**Tuning the transverse strain of ReTe2Cl12 (P-1) through the strain along [001] under uniaxial stress**

This search looks for the strain along [001] under uniaxial stress that gives ReTe2Cl12 (P-1) a transverse strain of 0.32 %, within 0.05 %. Each run is a calculation with r2SCAN+rVV10 in VASP. The calculations could be run only at -2.4, -1.2, +1.2 and +2.4 %.

The search begins at -2.4 %, which gives 0.58 %. The result is too high. Basic physics says that a crystal that is stretched in one direction usually shrinks across it. This makes -1.2 % the sensible next setting. It returns 0.29 %. This meets the target closely enough, and the search ends. An exact 0.32 % would lie at about -1.32 %, if we interpolate between the runs.